To find the biaxial strain in the (100) plane at which WSnO5 (Pm) had a band gap of 0.368 eV, within 0.030 eV, a series of optB86b-vdW calculations was run in VASP 6.6.1. Before these calculations, the structures had been relaxed using PBE. Only the settings -0.8, 0, +0.8 and +1.6 % were available for the runs.

The first value obtained, at 0 %, was 0.560 eV. The value lay above the target, but one run did not indicate the direction of change. A second run at +1.6 % gave 0.183 eV.

A linear estimate from the last two runs put the target at about +0.81 %, so the next run was made at the nearest available setting, +0.8 %. It gave 0.348 eV. This was within the tolerance, and the search ended there.